A crystal with a target lattice parameter c among crystals of the WC type

This section asks which of 9 crystals of the WC type reaches a lattice parameter c of 3.1106 Å, to within 0.0500 Å. Candidates are calculated one by one with PET-OMat-S in UPET 0.3.1. The mean atomic mass of each candidate is already known and listed below.

```
candidate	mean atomic mass (u)
AlCo	43.0
YSc	66.9
PtMo	145.5
AlP	29.0
AgAu	152.4
TaAs	127.9
CoAg	83.4
AlNi	42.8
ZrS	61.6
```

Earlier results for crystals of the WC type show that those with a higher mean atomic mass mostly have a larger lattice parameter c. This guides the choice of candidates.

The first calculation is for AlCo. It yields a lattice parameter c of 3.8142 Å. Since the result lies above the target, a crystal with a lower mean atomic mass is taken next: AlP, at 29.0 u, which gives 3.0862 Å. This crystal is therefore the one that was sought.